The task is to determine the biaxial strain in the plane normal to [111] that brings the shortest interatomic distance of PbTe (rock salt) to 3.315 Å, allowing a deviation of 0.003 Å. Each run is a PBE calculation in the unnamed code. Consider only -2.08, 0, +0.83 and +2.5 %, since runs at any other setting are not possible here.

We begin at 0 % and obtain 3.285 Å.
The current result is too low. It is known that stretching a crystal usually moves its atoms apart. The search therefore moves to +2.5 %, which gives 3.313 Å.
The value is accepted. In total, two runs were made.